# Ga4SbAsP2 (I-4): search over pressure for a target lattice parameter c

I am searching for the pressure that brings the lattice parameter c of Ga4SbAsP2 (I-4) to 11.1735 Å, within 0.0100 Å. Each run is a PET-OMat-S calculation in UPET. I can only run the calculations at 0, 1.5, 3 and 4.5 GPa.

The first run, at 0 GPa, gives 11.4236 Å.
The current value is too high, and pressure usually shortens the lattice parameters. That points me to 1.5 GPa, which came out at 11.3332 Å.
Drawing a straight line through the last two points puts the target near 4.1 GPa. At 4.5 GPa, the nearest available, the result is 11.1792 Å.
This is within tolerance, so the search ends after three runs.